Matching a target formation energy within a set of crystals that contain molybdenum

Our question is which of 10 crystals that contain molybdenum has a formation energy of -1.09 eV/atom, allowing a tolerance of 0.04 eV/atom. We calculate the formation energy with r2SCAN+D3(BJ)+SOC in the unnamed plane-wave code, one candidate after another.

Before we start, it helps to look at what earlier calculations tell us. The following table gives the mean nearest-neighbour distance for each candidate.

```
candidate	structure	mean nearest-neighbour distance (Å)
HfTi2MoN4	Pmm2	2.14
Mo3B2	P4/mbm	2.18
W2Mo3	I4/mmm	2.72
Nb2Mo3	I4/mmm	2.74
Ta2Mo3	I4/mmm	2.73
Ti2NbMoN2	Imm2	2.05
TiMoN2	P-6m2	2.13
Al2RuMo5	P-4m2	2.51
Ti2RuMoN2	Imm2	2.07
ZrMoN2	P-6m2	2.18
```

Earlier results for crystals that contain molybdenum show that those with a larger mean nearest-neighbour distance mostly have a higher formation energy as well, and we can use this to guide our choice.

For TiMoN2, the first candidate, the result is -1.15 eV/atom.

That falls short of the target, so we move to a larger mean nearest-neighbour distance and calculate ZrMoN2 (2.18 Å). The result is -1.06 eV/atom.

So this is the crystal we were looking for, with a result close enough to -1.09 eV/atom. The search took two runs.